It was to be determined which of 8 crystals that contain oxygen has a Young's modulus of 131.20 GPa within 6.00 GPa. Candidates were calculated one after the other using MACE at the MACE-MPA-0 level. For each candidate, the formation energy was determined in earlier calculations. These values are listed in the following table.

| candidate | structure | formation energy (eV/atom) |
|---|---|---|
| La2Ti2SO5 | P4/mmm | -3.00 |
| Na2SnO3 | Cmcm | -1.74 |
| YAl3O6 | R3 | -3.22 |
| BaHf2PbO6 | Pmm2 | -3.13 |
| BaSrCa2Sb2O | Imm2 | -1.62 |
| Al2SiSnO6 | R3 | -2.42 |
| TiSn3O8 | C222 | -2.10 |
| Na3Y2ScO6 | C2/m | -2.93 |

The selection is guided by earlier results for crystals that contain oxygen, in which a higher formation energy mostly went with a lower Young's modulus.

The first candidate was YAl3O6, for which a Young's modulus of 247.63 GPa was obtained. The value exceeds the target. Accordingly, Al2SiSnO6, whose formation energy is higher at -2.42 eV/atom, was calculated next and yielded 164.53 GPa. Drawing a straight line through the previous two results pointed to a formation energy of about -2.10 eV/atom. Among those left, TiSn3O8 (-2.10 eV/atom) was closest. Its result was 133.62 GPa. The target of 131.20 GPa is thus met within the tolerance, and the search is concluded after three runs.